This section searches 11 crystals with the zinc-blende structure for a crystal with a band gap of 0.707 eV, allowing a deviation of 0.100 eV. Calculations with r2SCAN+rVV10 in VASP are carried out for one candidate after another. All structures had first been relaxed using r2SCAN, and these calculations start from the relaxed geometries.

For all candidates, the mean atomic mass is available in advance, as shown below.

<table>
<tr><th>candidate</th><th>mean atomic mass (u)</th></tr>
<tr><td>CaSe</td><td>59.52</td></tr>
<tr><td>BP</td><td>20.89</td></tr>
<tr><td>TaC</td><td>96.48</td></tr>
<tr><td>SnC</td><td>65.36</td></tr>
<tr><td>HgS</td><td>116.33</td></tr>
<tr><td>GaSb</td><td>95.74</td></tr>
<tr><td>GaBi</td><td>139.35</td></tr>
<tr><td>CdSe</td><td>95.69</td></tr>
<tr><td>SiC</td><td>20.05</td></tr>
<tr><td>MgSe</td><td>51.64</td></tr>
<tr><td>SiGe</td><td>50.36</td></tr>
</table>

Among crystals with the zinc-blende structure, a higher mean atomic mass has mostly gone with a smaller band gap in earlier results, and the search makes use of this. The search begins with SiC, and the calculation gives 1.689 eV. The result lies above the target, so the search turns to SiGe, whose mean atomic mass of 50.36 u is higher. Its calculated value is 0.732 eV. This crystal meets the target of 0.707 eV within the tolerance, and the search ends after two runs.